The task: find one of 9 crystals that contain vanadium whose degree of spin polarisation near the Fermi level is 91 %, within 2 %. We calculate candidates one by one with WC in SIESTA 5.4.2. We take the structures as relaxed with r2SCAN.

For all candidates the mean atomic mass is known in advance. Here it is:

```
candidate                 mean atomic mass (u)
RbV2SbO6 (I-42m)                            41
VO2 (rutile)                                28
V2Zn5Al (C222)                              57
V2Zn5Pt (C222)                              78
V3Pd3Pt2Ge2 (P3m1)                         101
VCdO3 (I4/mcm)                              42
V2Zn5In (C222)                              68
NbVO4 (Cmmm)                                35
TiVO3 (cubic perovskite)                    29
```

Earlier results for crystals that contain vanadium show that those with a higher mean atomic mass mostly have a lower degree of spin polarisation near the Fermi level. We use this to guide the choice.

We start with TiVO3. The result is 100 %.

The result lies above the target. The next candidate needs a higher mean atomic mass. We take RbV2SbO6 (41 u) and get 81 %.

Fit a straight line to the last two results. The target sits at a mean atomic mass of about 35 u. NbVO4, with 35 u, is the best match left and yields 92 %.

So this crystal is the one we want. The search ends.